Using VASP with rev-vdW-DF2, we search for the biaxial strain in the (0001) plane at which the mean nearest-neighbour distance of BN (P-6m2) equals 1.4064 Å within 0.0020 Å. Calculations can only be run at the following settings: -3, -2, -1 and 0 %.

At 0 %, the first calculation gives 1.4495 Å. Our value is too high. It is known that stretching a crystal usually moves its atoms apart, so the search continues with -1 %. This gives 1.4350 Å.

A straight line through the last two runs reaches the target at about -3.0 %. The nearest available setting is -3 %, which gives 1.4060 Å. This is within the tolerance, so the search stops here.